## Controlling the mean nearest-neighbour distance of LuScO3 (R3m) with the strain along [0001] under uniaxial stress

For LuScO3 (R3m), we look for the strain along [0001] under uniaxial stress that brings the mean nearest-neighbour distance to 2.1049 Å, allowing a tolerance of 0.0020 Å. Each run is a PET-OMat-S calculation in UPET. The settings open to us are limited to -1.5, 0, +1.5 and +3 %, so only these can be considered.

The first run, at 0 %, gives 2.0935 Å.

The result is too low. Physics helps with the next choice here: stretching a crystal usually moves its atoms apart. Following this, we move to +3 %, which gives 2.1101 Å.

A linear estimate from the last two runs points to about +2.1 %. The nearest setting we can use is +1.5 %, and it gives 2.1013 Å.

Between +1.5 % and +3 % there is no further setting to try, and the target of 2.1049 Å sits between their results without either one being close enough. We therefore report +1.5 %, whose result of 2.1013 Å is the closer one. If the value changed linearly between the two, the target would be reached at about +2.1 %.